# Locating the biaxial strain in the (001) plane at which Sr2HfTiO6 (I4/m) attains a given volume per atom

The task is to find the biaxial strain in the (001) plane that brings the volume per atom of Sr2HfTiO6 (I4/m) to 13.03 Å³ within 0.03 Å³. To this end, calculations were performed with PBEsol in VASP. Only the settings 0, +1.2, +2.4 and +3.6 % are open to calculation in the present work.

The initial run was made at 0 % and produced 12.61 Å³.

It is established that stretching a crystal usually gives it more volume. Given that the value so far is too low, the next setting to examine is +1.2 %, and its result is 12.83 Å³.

On a straight-line estimate through the last two results, the target lies at about +2.3 %. The next run was therefore made at +2.4 %, the nearest possible setting, and gave 13.05 Å³.

This value agrees with the target of 13.03 Å³ within the tolerance, and the search ends here.